This entry searches for the share of As replaced by P at which the lattice parameter a of As (R-3m) is 3.51 Å, allowing 0.02 Å. LDA calculations in CP2K 2026.2 supply the values. Runs are possible only at the following settings: 0, 25, 50, 75 and 100 %.

First run: at 0 %, the value is 3.76 Å. The value from the first run, taken at an end of the range, was too high. The settings left to try all lie on the same side of it. Of these, 50 % is next, with a result of 3.61 Å. A straight line through the last two runs reaches the target at about 83 %. The nearest available setting is 75 %, which gives 3.52 Å. The target of 3.51 Å is now met within the tolerance, so the search ends after three runs.